Out of 12 crystals of two elements, we look for a crystal whose minimum direct gap comes to 1.99 eV, allowing 0.20 eV. Its minimum direct gap is computed candidate by candidate with QSGW in VASP 6.6.1. Before these calculations, the crystal structures had been relaxed with a different method, namely HSE06.

The mean atomic mass is already known for every candidate, and the table below lists it.

| candidate | mean atomic mass (u) |
|---|---|
| SnS (Pnma) | 75.4 |
| SnO2 (Fd-3m) | 50.2 |
| ZnTe (P6_422) | 96.5 |
| SnO2 (rutile) | 50.2 |
| SiC (P3m1) | 20.0 |
| TiO2 (Pnma) | 26.6 |
| YN (rock salt) | 51.5 |
| SnO2 (Pa-3) | 50.2 |
| WO3 (P4/nmm) | 58.0 |
| Au2S (Pn-3m) | 142.0 |
| Ga2O3 (R-3c) | 37.5 |
| Al2O3 (R-3c) | 20.4 |

Since earlier results for crystals of two elements show that a higher mean atomic mass mostly goes with a smaller minimum direct gap, the mean atomic mass of each candidate serves as a guide in choosing which one to try. We start with Ga2O3, for which the calculation gives 6.33 eV. Because the last value is too high, the next candidate should have a higher mean atomic mass. ZnTe, at 96.5 u, is chosen and yields 1.75 eV. Since the value lies below the target, we turn to a crystal with a lower mean atomic mass, namely WO3 with 58.0 u, and obtain 2.37 eV. A straight line through the last two results puts the target at a mean atomic mass of about 81.6 u. Of the candidates left, SnS comes nearest, at 75.4 u, and it gives 1.81 eV. With that, the search is over, since this crystal matches the target within the tolerance after four runs.